The target is a minimum direct gap of 3.43 eV for V2ZnO6 (C2/m), with a tolerance of 0.02 eV. We vary the biaxial strain in the (010) plane and calculate each setting with GLLB-SC in GPAW. The crystal structures had been relaxed with r2SCAN before these calculations. The choice is limited to -3, -1.5, 0, +1.5 and +3 %. Runs at other settings are not possible.

The search begins at 0 %, with a result of 3.61 eV. Since the result is too high and the direction is not yet known, a second run follows at +1.5 %, giving 3.70 eV. A straight line through the last two runs reaches the target at about -3.0 %. The nearest available setting is -3 %, which gives 3.44 eV. This is within the tolerance, so the search ends here.